The question here is at which biaxial strain in the (001) plane the mean nearest-neighbour distance of BaSrHf2O6 (Amm2) reaches 2.191 Å, within 0.001 Å. We answer it with LDA calculations in VASP. Only a fixed set of settings is available for runs, namely -1, 0, +1 and +2 %.

The first result, at 0 %, is 2.205 Å. The value so far is too high. Since stretching a crystal usually moves its atoms apart, the next setting to try is −1 %, and it gives 2.191 Å. This falls inside the tolerance, so the search is finished.